## Tuning the minimum direct gap of Mg6ZnSnSe8 (C2/m) by biaxial strain in the (001) plane

The task is to locate the biaxial strain in the (001) plane for which the minimum direct gap of Mg6ZnSnSe8 (C2/m) equals 1.374 eV, with a tolerance of 0.006 eV. All runs use PBE+D3(BJ) in CP2K. Structural relaxation preceded the calculations and was carried out with PBE. Calculations are available only at -3, -2, -1 and 0 %, so the question can be answered only for these settings.

For the first run, at 0 %, the value obtained is 1.402 eV. Because the opening run at the extreme end of the range already produced a value above the target, the search could move in one direction only. At -1 % the result was 1.372 eV. In total two runs were needed, as this result falls within the tolerance.